# Tuning the density of AlN (zinc blende) by biaxial strain in the (111) plane

The question addressed here is at which biaxial strain in the (111) plane the density of AlN (zinc blende) equals 3.15 g/cm³ to within 0.01 g/cm³. Calculations with PBE in ABINIT 10.8.3 are used to answer it. The available runs are restricted to the settings 0, +0.75, +1.5 and +2.25 %.

The initial run is made at 0 % and gives 3.19 g/cm³.

The last value was too high. Because stretching a crystal usually lowers its density, the search continued at +0.75 %, where the value is 3.15 g/cm³.

The result agrees with the target of 3.15 g/cm³ within the tolerance, so no further run is needed.